Among 14 crystals that contain molybdenum, I searched for a maximum atomic spin moment of 1.79 μB within 0.10 μB, running PBE in CP2K 2026.2 for one candidate at a time. Before these calculations, all crystal structures were relaxed with PBEsol.

Each candidate already has a calculated density of states near the Fermi level from earlier work. These are the values:

```
candidate	structure	DOS within 0.2 eV of the Fermi level (states/eV per atom)
Hf2VMo2N5	R3m	0.470
InFeMo	I4mm	0.725
Ba2FeMoO6	Fm-3m	0.185
CrMoC2	R-3m	0.458
FeMo2B2	P4/mbm	0.500
Zr2VMo2N5	R3m	0.495
ZrIrMo2Si4	Pm	0.662
NiMoSi	half-Heusler	1.891
Fe3Mo3Sn2	Amm2	0.590
FeCu2MoSb2	P4mm	1.421
TiPt4Mo	F-43m	0.918
MoO2	P4_2/mnm	1.158
CoMoGe	P-62m	0.868
Ga2Fe3Mo3	R-3m	0.706
```

In crystals that contain molybdenum, the density of states near the Fermi level and maximum atomic spin moment have mostly moved in opposite directions in earlier results: a higher density of states near the Fermi level, a smaller maximum atomic spin moment. That is used to pick the next candidate.

MoO2 first: 0.00 μB. Too low. Moving to a lower density of states near the Fermi level, I ran FeMo2B2 (density of states near the Fermi level 0.500 states/eV per atom) and got 1.80 μB. That is close enough to 1.79 μB to be within the tolerance, so this crystal is the one sought.